**A screen of point defects in crystals that contain titanium for a chosen change in volume per atom**

Using PBE+D3(BJ) in VASP, the change in volume per atom was computed candidate by candidate to find, among 14 point defects in crystals that contain titanium, one at 3.156 % within 0.200 %. For each candidate, the distance to the site's neighbours had been obtained in earlier calculations. These values are shown below.

```
candidate    crystal structure                                         defect  mean distance to neighbours (Å)
Ti2Sn2Te3S5                 Pm                                         20% Cl                           2.7666
TiSn3SeS7                 P3m1                     Ta-doped, cell of 36 atoms                           2.4681
TiPb2S6                  P-3m1                     Al-doped, cell of 36 atoms                           2.4414
TiSn3Se4S4                P3m1                     Al-doped, cell of 36 atoms                           2.5601
TiPI                      P3m1                      S-doped, cell of 27 atoms                           2.4220
HfTiS4                   P-3m1                     As-doped, cell of 24 atoms                           2.5731
TiSe2                CdI2 type                                        12.5% P                           2.4301
TiSnTe2S2                 P3m1                     Cl-doped, cell of 24 atoms                           2.8104
TiTe2                CdI2 type                      I-doped, cell of 27 atoms                           2.7969
ZrTiS4                   P-3m1                                        12.5% P                           2.4930
TiMoTeS3                  P3m1                                       16.7% Sb                           2.8597
TiAsCl                    P3m1  25% S, −1% biaxial strain in the (0001) plane                           2.4060
Hf4TiSe10                 C2/m                                       12.5% Bi                           2.8537
TiSnSeS3                  P3m1                      V-doped, cell of 24 atoms                           2.4762
```

Earlier results for point defects in crystals that contain titanium showed that those with a larger distance to the site's neighbours mostly had a larger change in volume per atom. This trend guided the choice of candidates.

The first candidate was Hf4TiSe10 with 12.5% Bi, with a calculated change in volume per atom of 1.629 %. As the result was too low, TiMoTeS3 with 16.7% Sb followed, with a larger distance to the site's neighbours of 2.8597 Å. It gave 3.182 %. This value fell within the tolerance, so the crystal was accepted and the search was concluded.